Our task is to find, among 8 erbium-doped crystals, a crystal with a change in volume per atom of 1.2 %, within 0.1 %. Each candidate is calculated in turn with PBEsol, using the unnamed code.

Earlier calculations provide the distance to the site's neighbours for each of the candidates, and we collect these values in the table that follows.

| candidate | crystal structure | defect | mean distance to neighbours (Å) |
|---|---|---|---|
| GaAs | I-4m2 | Er-doped, +3% biaxial strain in the (001) plane, cell of 32 atoms | 2.74 |
| HfSnO4 | P-42_1m | Er-doped, cell of 24 atoms | 2.16 |
| Sc2AlInO6 | R3 | Er-doped, cell of 40 atoms | 2.24 |
| TiO2 | P6_222 | Er-doped, cell of 27 atoms | 2.04 |
| TiSi3O8 | P2/m | Er-doped, cell of 48 atoms | 2.09 |
| HfTiO4 | F-43m | Er-doped, cell of 24 atoms | 2.04 |
| Ti2SiGeO8 | Immm | Er-doped, cell of 36 atoms | 2.10 |
| TiSi2O6 | C2 | Er-doped, cell of 36 atoms | 2.04 |

Within erbium-doped crystals, earlier results show that a smaller change in volume per atom is mostly found together with a larger distance to the site's neighbours, and we let this guide the choice. Beginning with Er-doped TiSi3O8, we find a change in volume per atom of 2.2 %. As the last result is too high, we pick Er-doped Sc2AlInO6, whose distance to the site's neighbours of 2.24 Å is larger, and find 1.1 %. Since this is within the tolerance of the target, this crystal is the one we were looking for.